For LaIr3 (R-3m), the pressure giving a mean nearest-neighbour distance of 2.728 Å within 0.002 Å is sought through r2SCAN calculations in VASP. We considered exclusively the values 0, 4, 8, 12 and 16 GPa.

We start at 0 GPa and obtain 2.751 Å.

Because pressure usually brings the atoms closer together, a result that is too high points to 8 GPa as the next setting. This run gives 2.728 Å. This value is within the tolerance, and the search stops here after two runs.